The aim is to find the pressure at which AgI (wurtzite) has a density of 6.4 g/cm³, to within 0.1 g/cm³. Each trial setting is calculated with PBEsol using Quantum ESPRESSO. Runs are available at 0, 1, 2 and 4 GPa and at no other settings.

We begin at 0 GPa and obtain 5.8 g/cm³. The value obtained so far is too low. Since pressure raises the density, the next run uses 2 GPa, which gives 6.1 g/cm³. A straight line through the last two runs reaches the target at about 4.0 GPa. The nearest available setting is 4 GPa, which gives 6.4 g/cm³. With this result inside the tolerance, we stop after three runs.